The question is at which biaxial strain in the (001) plane the band gap of GeSnO4 (Cmmm) reaches 2.395 eV, within 0.010 eV. Calculations with HSE03 in VASP 6.6.1 answer it. Structures were not relaxed in this step. They had been relaxed beforehand with PBEsol. Runs are possible only at the following settings: 0, +1, +2 and +3 %.

A first run at 0 % gives 2.607 eV.

Step one took the extreme setting. The value came out too high. This leaves settings on a single side. +1 % is chosen next. The result is 2.496 eV.

A straight line through the last two runs reaches the target at about +1.9 %. The nearest available setting is +2 %. It gives 2.396 eV.

The target of 2.395 eV is met within the tolerance. The search stops here.

The following table gives every run described so far. The rows follow the order in which the runs were made.

```
strain (%)  band gap (eV)
0                   2.607
1                   2.496
2                   2.396
```